The task is to identify which of 10 crystals that contain cadmium has a formation energy of -1.102 eV/atom within 0.030 eV/atom. Candidates are calculated one after another with PBEsol, using VASP. Known values of the mean atomic mass are collected for every candidate in the table below.

```
candidate       structure  mean atomic mass (u)
CdNi2SiO6           P-3m1                 35.39
Cd3SeS2              P2/m                 80.05
CdPt3          Cu3Au type                174.41
Mg3Mn2CdO6             Cm                 32.60
Mg3Zn2BeCd2S8        Cmm2                 43.37
Cd5HgTe5S              Cm                119.39
CaZnCdSb2            P3m1                 92.28
Cd4TeSe3               Cm                101.77
Mg2ZnCd3S6           P2/m                 53.63
Mg4Cd3Se3S4           R3m                 57.11
```

Among crystals that contain cadmium, earlier results indicate that the formation energy is mostly higher where the mean atomic mass is higher. This trend was used in selecting candidates.

The search is started with Cd5HgTe5S, which gives -0.356 eV/atom.

As the value exceeds the target, a candidate with a lower mean atomic mass is chosen, namely Mg2ZnCd3S6 (53.63 u), which yields -0.819 eV/atom.

A crystal with a lower mean atomic mass is required because the result lies above the target. CdNi2SiO6, with a mean atomic mass of 35.39 u, is calculated next and gives -1.115 eV/atom.

This is within the tolerance of the target, -1.102 eV/atom, and this crystal is therefore identified as the one sought. The search ended after three runs.